The mean nearest-neighbour distance of Cd4Te3Se (Amm2) and the share of Te replaced by S needed to reach a given value

For Cd4Te3Se (Amm2), we look for the share of Te replaced by S that brings the mean nearest-neighbour distance to 2.586 Å, allowing a deviation of 0.009 Å, and we do so by running PBEsol calculations in VASP 6.6.1. Here the choice is limited: a run can be performed at 0, 33.3, 66.7 and 100 %, and at no other setting.

Our first run is made at 100 % and returns 2.539 Å.

A value that is too low at an end of the range tells us which way to go, since settings exist on one side only. The next step is 66.7 %, and this run gives 2.585 Å. The result therefore lies close enough to the target of 2.586 Å, and we stop after two runs.